### Determination of the share of C replaced by Ge at which C (diamond) attains a target mean nearest-neighbour distance

Calculations with r2SCAN in VASP were used to find the share of C replaced by Ge that brings the mean nearest-neighbour distance of C (diamond) to 1.5704 Å within 0.0500 Å. Calculations are available only at 0, 25, 50, 87.5 and 100 %.

Starting at 50 %, the calculation gives 1.9791 Å. Since the result exceeds the target and one run does not indicate the direction, a second calculation was made at 87.5 %. It yields 2.2323 Å. The previous change moved the value away from the target. A run on the opposite side, at 25 %, gives 1.7238 Å. From a straight line through the previous two runs, the target is expected at about 6 %. The next run was therefore made at 0 % and gives 1.5429 Å. This is within the tolerance, and the search ends after four runs.